Among 17 crystals of space group Pmm2, which one has a density close to 7.92 g/cm³? We accept anything within 0.20 g/cm³. Each run is a MACE-MPA-0 calculation in MACE.

We do know the mean atomic mass of every candidate. The table lists it:

```
candidate	mean atomic mass (u)
MnCoNiPd	69.75
Al5GaP6	32.54
Fe3Ni5	57.62
Sc2ZrAs2SeS	63.14
TiTaGe2	93.52
ZrHf2NbO8	55.76
YGaIn2P4	64.02
ScCuSO	39.14
Si3SnO8	27.58
Al8Co3Cu3Pt2	60.84
HfTi3V2N6	42.33
Al3SbAsP3	46.32
Ca2ZrSnO6	38.61
ZrVCu6	65.43
AlGaIn2P4	56.28
YGaIn2As4	85.99
FeCo2Ni4Au	75.68
```

We can lean on earlier results for crystals of space group Pmm2. In those, the density is mostly higher where the mean atomic mass is higher. So we pick candidates with that in mind.

The first candidate is FeCo2Ni4Au. Its density comes out at 10.44 g/cm³.

The result is too high, so the next mean atomic mass should be lower. AlGaIn2P4 has 56.28 u. It gives 3.95 g/cm³.

Draw a straight line through the last two results. It puts the target at a mean atomic mass of about 68.15 u. Of the crystals left, MnCoNiPd comes nearest, at 69.75 u. It gives 8.97 g/cm³.

Use the last two results for a linear estimate. It gives a mean atomic mass near 66.93 u. The best match left is ZrVCu6, at 65.43 u, which gives 7.98 g/cm³.

This is close enough to 7.92 g/cm³. So this crystal is the one we wanted.